A screen of crystals of three elements by band gap

This brief searches 11 crystals of three elements for one whose band gap is 1.018 eV, to within 0.090 eV. Each candidate is calculated in turn with LDA, using FLEUR MaX-R8.1. These calculations start from structures that had already been relaxed with HSE06. For every candidate, the mean atomic mass is known in advance and given below.

```
candidate                  mean atomic mass (u)
Sn2SeS3 (R-3m)                               69
AlAgO2 (R-3m)                                42
SrSnO3 (Imma)                                51
GaCuS2 (R-3m)                                49
TiZnO3 (R3c)                                 32
MgWN2 (P6_3/mmc)                             59
AlAgS2 (P3m1)                                50
CaSiO3 (cubic perovskite)                    23
HfPbN2 (P4/nmm)                             103
Mg2NiO3 (Immm)                               26
TiGeO4 (I-4m2)                               31
```

Among crystals of three elements, a higher mean atomic mass mostly goes with a smaller band gap, according to earlier results. The search uses this to choose the next candidate.

1. For TiGeO4, the first candidate, the calculated band gap is 2.447 eV.
2. Since the value is too high, we turn to MgWN2, with a higher mean atomic mass of 59 u. The result is 1.031 eV.

With this result, the search has found its crystal after two runs.